**A crystal with a chosen Debye temperature among crystals that contain arsenic**

One candidate at a time, PET-OMat-S calculations in UPET 0.3.1 give the Debye temperature of 8 crystals that contain arsenic, until one reaches 307.3 K within 10.0 K. The candidates and their known mean atomic masses are as follows.

```
candidate	structure	mean atomic mass (u)
Ba2Cu3As2O2	I4/mmm	71.9
SrZrPd2As2	R3m	90.3
Al2Ga3BiAs4	R3m	77.2
AlInAuAs3	Cm	93.9
B6As2PN3	P31m	24.0
AlIn3BiAs3	Amm2	100.6
AlInAs2	P4/mmm	72.9
Al5As2P3	Cm	37.8
```

For crystals that contain arsenic, previous calculations show a trend: as the mean atomic mass rises, the Debye temperature mostly falls. A higher mean atomic mass therefore suggests a lower Debye temperature.

1. We begin with Al5As2P3. Its Debye temperature comes out as 460.0 K.
2. To lower the result, we choose Ba2Cu3As2O2, whose mean atomic mass of 71.9 u is higher. The calculation gives 303.9 K.

This crystal is therefore the one sought, and the search ends after two runs.